Finding the strain along [001] under uniaxial stress at which HfTiCN (P4/mmm) reaches a target uniaxial stress

The aim of this numerical experiment is to find the strain along [001] under uniaxial stress at which the uniaxial stress of HfTiCN (P4/mmm) reaches 8.5 GPa, within 0.9 GPa, using PBE calculations in Quantum ESPRESSO 7.5. Runs are available at -1.6, -0.8, +0.8 and +1.6 % and at no other setting.

The search opens with a run at -0.8 %, which gives -4.6 GPa. As the current result is too low and more stretching needs more tensile stress, the search continues on the side this indicates, with +0.8 %. That run gives 4.2 GPa.

A straight line through the last two runs reaches the target at about +1.58 %. The nearest available setting is +1.6 %, and there the calculation gives 7.9 GPa. The result therefore agrees with the target of 8.5 GPa within the tolerance, and no further runs are needed.